Poisson's ratio of SnO2 (rutile) as a function of pressure

At which pressure does the Poisson's ratio of SnO2 (rutile) come to 0.307, within 0.001? Runs with PBEsol in VASP were made to find out. No runs were possible between or beyond the listed settings, which were 0, 1.5, 3 and 6 GPa.

The run at 0 GPa came first and gave 0.300.

After the first run at an extreme setting gave a value that was too low, the search was limited to settings on one side. The result for 1.5 GPa was 0.307.

This was close enough to 0.307, and the search was closed after two runs.